Calculations with PBE in Quantum ESPRESSO 7.5 are used to find at which biaxial strain in the (0001) plane the volume per atom of Ir3RuO8 (R-3) comes to 9.59 Å³, within 0.02 Å³. Runs could be performed at -2.4, -1.6, -0.8 and 0 % and at no other settings.

The search begins at 0 %, which gives 9.88 Å³. Here the value was too high, and stretching a crystal usually gives it more volume. The next setting chosen on that basis was -0.8 %, giving 9.78 Å³. A straight line through the last two runs reaches the target at about -2.32 %. The nearest available setting is -2.4 %, which gives 9.58 Å³. Since this is within the tolerance of the target value, the search was complete after three runs.